**Finding the strain along [100] under uniaxial stress that gives Sr2TiNbO6 (P4/mmm) a chosen density**

Here we search for the strain along [100] under uniaxial stress that gives Sr2TiNbO6 (P4/mmm) a density of 5.58 g/cm³, to within 0.01 g/cm³. The calculations are done with PBEsol, using VASP 6.6.1. The settings available to us are limited to -3, -1.5, 0, +1.5 and +3 %, so the search has to stay within these values.

To start, we run the calculation at 0 %. It gives 5.50 g/cm³.
At this point the result is too low. Here a basic fact helps us: stretching a crystal usually lowers its density. Following it, we choose -3 % for the next run and obtain 5.60 g/cm³.
Since the target is between what we found at -3 % and at 0 %, we next run at -1.5 %, which sits between these settings. The result is 5.55 g/cm³.
Here no available setting gives the target. The neighbouring settings -3 % and -1.5 % give results on either side of 5.58 g/cm³, yet both fall outside the tolerance. The nearest result comes from -3 %, which gives 5.60 g/cm³. If we draw a straight line between the two results, it meets the target at about -2.4 %.